Goal: a density of 13.932 g/cm³, within 0.500 g/cm³, among 16 crystals of space group Cmcm that contain boron. Candidates are run singly with r2SCAN in the unnamed plane-wave code. Known mean atomic mass for all candidates is listed below.

| candidate | mean atomic mass (u) |
|---|---|
| TiB | 29 |
| WB | 97 |
| TaB | 96 |
| AlWB | 74 |
| AgBF4 | 32 |
| NbB | 52 |
| RbBF4 | 29 |
| CoMo3B3 | 54 |
| Re3B | 142 |
| MoB | 53 |
| VB | 31 |
| NiMo3B3 | 54 |
| CoNi2B3 | 35 |
| NiB | 35 |
| CoB | 35 |
| NaBF4 | 18 |

For crystals of space group Cmcm that contain boron, earlier results link a higher mean atomic mass to a higher density in most cases. This trend guides which candidate comes next.

The first candidate is WB, with a density of 15.623 g/cm³.

To bring the value down, AlWB (mean atomic mass 74 u, so lower) is tried: 10.636 g/cm³.

A straight line through the last two results puts the target at a mean atomic mass of about 89 u. Closest among those left is TaB (96 u), which gives 14.180 g/cm³.

The target is met within the tolerance, and this crystal ends the search.